## How to pick, from crystals of four elements, a crystal with a chosen band gap

Our question: among 12 crystals of four elements, which one has a band gap of 3.314 eV, to within 0.100 eV? Each candidate is calculated separately with PBE in SIESTA 5.4.2.

From earlier calculations, we already know the formation energy of each candidate. They are listed here.

| candidate | structure | formation energy (eV/atom) |
|---|---|---|
| KScHf2O6 | Amm2 | -3.151 |
| Cs2Sn2Br3Cl3 | P-4m2 | -1.562 |
| CaMoPb2O6 | Fm-3m | -1.957 |
| Hf2SiGeO8 | Cmmm | -2.666 |
| La2ScAlO6 | I4/m | -3.432 |
| Y2Sc3InAs6 | Cm | -1.178 |
| ZrPtRuSi2 | I-4m2 | -0.857 |
| PdPtPbSb | P3m1 | -0.271 |
| Na2HfWO6 | R-3 | -2.592 |
| InTl2CuCl6 | P-3m1 | -1.138 |
| Li16Ta2N8O | R-3 | -1.059 |
| HfTa2PbSe8 | Cm | -0.652 |

Earlier results for crystals of four elements show that those with a higher formation energy mostly have a smaller band gap. We can use this to guide our choice.

1. Starting with PdPtPbSb, we get a band gap of 0.000 eV.
2. Too low. The next candidate should have a lower formation energy, so we take Na2HfWO6, at -2.592 eV/atom, and get 2.272 eV.
3. Since the value falls short, we look for a lower formation energy. La2ScAlO6 has -3.432 eV/atom, and its result is 3.526 eV.
4. From a linear estimate through the last two points, the target lay near a formation energy of -3.290 eV/atom. The nearest candidate left was KScHf2O6, with -3.151 eV/atom. Its result was 3.359 eV.

This lies within the tolerance, so the search ends with this crystal.